A search over the biaxial strain in the (0001) plane for a target minimum optical phonon frequency in GaAlN2 (P3m1)

The question here is at which biaxial strain in the (0001) plane the minimum optical phonon frequency of GaAlN2 (P3m1) reaches 184.3 cm⁻¹, within 0.5 cm⁻¹. Calculations with PBEsol in VASP answer it. One thing to be aware of is that the setting cannot be varied freely. Runs are possible at -2, -1, 0, +1 and +2 % and at no other values.

I started at −1 %, which gives 178.7 cm⁻¹. This is below the target. With only one point it is not clear in which direction to move, so I tried −2 % next, which gives 176.1 cm⁻¹. The last two points, joined by a straight line, hit the target at about +1.2 %. The nearest setting to that is +1 %, which comes out at 184.2 cm⁻¹. This result is within the tolerance, which ends the search.